### Picking a crystal from crystals of space group C2 that contain nitrogen by its transverse speed of sound

Which of 11 crystals of space group C2 that contain nitrogen had a transverse speed of sound of 5.627 km/s, within 0.200 km/s? To find out, we calculated the transverse speed of sound of one candidate at a time, using PET-OMAD-S in UPET 0.3.1.

Earlier calculations had given us the volume per atom for each candidate. The table below lists them.

<table>
<tr><th>candidate</th><th>volume per atom (Å³)</th></tr>
<tr><td>Hf3Ti3Mo2N4</td><td>13.3</td></tr>
<tr><td>Ta3Nb3PN5</td><td>11.5</td></tr>
<tr><td>TaNbN2</td><td>10.7</td></tr>
<tr><td>Cu2NCl</td><td>14.1</td></tr>
<tr><td>Na3LiH8N4</td><td>10.5</td></tr>
<tr><td>Cu2IN</td><td>19.3</td></tr>
<tr><td>Sc6AlGaN8</td><td>10.6</td></tr>
<tr><td>ZrHf3Ta2N6</td><td>11.1</td></tr>
<tr><td>TaNb3N4</td><td>10.7</td></tr>
<tr><td>Ge3Sn3N8</td><td>13.0</td></tr>
<tr><td>YSc6GaN8</td><td>11.4</td></tr>
</table>

Our choice was guided by earlier results for crystals of space group C2 that contain nitrogen. In those, a larger volume per atom had mostly come with a lower transverse speed of sound. The first candidate was Cu2IN, and its transverse speed of sound came out as 1.454 km/s. The last value was too low, so we looked for a smaller volume per atom. With 11.5 Å³, Ta3Nb3PN5 fit, and it gave 3.931 km/s. The result was below the target. We therefore picked Sc6AlGaN8, with a smaller volume per atom of 10.6 Å³, and got 5.489 km/s. This was the crystal we had been looking for, so the search stopped here.